Calculations with PET-MAD-S 1.6, run in UPET 0.3.1, are used to locate the strain along [1-100] under uniaxial stress at which the mean nearest-neighbour distance of CuBi (NiAs type) comes to 2.7003 Å, with a tolerance of 0.0006 Å. Calculations are available at 0, +1.2, +2.4 and +3.6 % and at no other settings.

We begin at 0 %, where the calculation yields 2.7078 Å. The first run was placed at one end of the range of settings, and its result came out too high. Only settings on one side are left to try, so the search moves to +1.2 %, which gives 2.7038 Å. Drawing a straight line through the two latest points, one expects the target at roughly +2.3 %. At +2.4 %, the nearest setting available, the calculation gives 2.7000 Å. With this result inside the tolerance, the search stops here, having taken three runs.

In the table below, the runs are listed once more, in the order in which they were performed.

| strain (%) | mean nearest-neighbour distance (Å) |
|---|---|
| 0 | 2.7078 |
| 1.2 | 2.7038 |
| 2.4 | 2.7000 |